To find which of 12 crystals that contain gallium reaches an onset of strong absorption of 1.959 eV (within 0.070 eV), I calculated candidates one after the other using r2SCAN in VASP. From calculations done before, the minimum direct gap of each candidate is as follows:

\begin{tabular}{lr}
\hline
candidate & minimum direct gap (eV) \\
\hline
GaN (zinc blende) & 2.1 \\
MgZnGa2In2O8 (Pm) & 2.2 \\
GaAs (wurtzite) & 0.9 \\
AgGaS2 (I-42d) & 1.5 \\
AlGaCu2Se4 (I-4) & 1.0 \\
ZnGa2In2CdO8 (Pm) & 1.4 \\
Ga2TeSeS (Cc) & 2.3 \\
Ga2TeS2 (I4\_1md) & 2.6 \\
Li2GaInS4 (I-42m) & 2.6 \\
Li2AlGaSe4 (I-4) & 3.2 \\
GaInAg2S4 (I-42m) & 0.9 \\
AlGaSbAs (Pmm2) & 0.7 \\
\hline
\end{tabular}

For crystals that contain gallium, previous results suggest that the minimum direct gap and the onset of strong absorption mostly rise together. Candidates with a larger minimum direct gap should therefore have a higher onset of strong absorption, and I chose on that basis.

The first candidate was AlGaCu2Se4, and its onset of strong absorption came out as 2.093 eV.

The value was above the target. Going to a smaller minimum direct gap meant GaAs, at 0.9 eV, which gave 2.386 eV.

With GaAs, the value went the wrong way despite the rule of thumb. The minimum direct gap evidently isn't the whole story. To bring the value down, I chose AlGaSbAs, with a smaller minimum direct gap of 0.7 eV, and it gave 1.984 eV.

So the answer is AlGaSbAs, at 1.984 eV. It took three runs.